Which of 11 films with (010) faces has a work function of 2.712 eV, within 0.070 eV? To answer this, LDA calculations in GPAW were run for one candidate at a time. Each candidate's mean nearest-neighbour distance, as obtained in earlier calculations, is given in the following table.

```
candidate,crystal structure,film,mean nearest-neighbour distance (Å)
Pt2TeSeS2(010),Cm,5.6 Å,2.38
Ni2SiGe(010),P2_1/m,8.4 Å,2.25
TiTaAl4(010),Amm2,5.8 Å,2.71
TaSiGe(010),Fdd2,8.7 Å,2.57
Si4GeC(010),Imm2,3.6 Å,2.19
CaHfSi2(010),Amm2,8.0 Å,2.59
W3Si4Ge2(010),C2/m,4.6 Å,2.52
Nb2S5(010),Pmmn,7.5 Å,2.26
Ga2InAs3(010),Imm2,6.1 Å,2.46
CaSn(010),Cmcm,22.6 Å,3.03
NiPdSi2(010),Pmn2_1,16.0 Å,2.31
```

Earlier data on films with (010) faces linked a larger mean nearest-neighbour distance with a smaller work function in most cases. This relation, limited to films with (010) faces, directed the search. Candidate 1, Nb2S5(010), gave a work function of 5.684 eV. Above target, so the search moved to a larger mean nearest-neighbour distance: CaSn(010) (3.03 Å) gave 2.750 eV. This crystal met the target, so the search stopped here.